At what biaxial strain in the (001) plane does LuIn3 (Cu3Au type) reach a volume per atom of 21.94 Å³, to within 0.05 Å³? Calculations with PBEsol in GPAW can settle this. The choice is limited to -3.6, -2.4, -1.2 and 0 %, so any answer has to be one of those.

Starting at -1.2 %, the run gives 22.62 Å³.

The value so far is too high. Since stretching a crystal usually gives it more volume, the next setting to try is -2.4 %, and that gives 22.26 Å³.

Fitting a straight line to the last two runs suggests -3.5 %. The closest setting on offer is -3.6 %, and the result is 21.96 Å³.

That meets the target within the tolerance, and the search ends here.